We seek the pressure at which ZnPt2Sn (F-43m) has a mean nearest-neighbour distance of 2.69 Å, to within 0.01 Å, and determine it with PBEsol calculations in VASP. Calculations are available only at the following settings: 0, 4, 8, 12 and 16 GPa.

Starting at 0 GPa, we find 2.77 Å. It helps here to recall that pressure usually brings the atoms closer together. The value obtained so far is too high, so the next run uses 8 GPa, on the side this indicates, and yields 2.73 Å. Drawing a straight line through the last two results, we expect the target at about 16.0 GPa. The closest setting we can use is 16 GPa. It gives 2.69 Å. This lies within the tolerance of the target, so the search ends after three runs.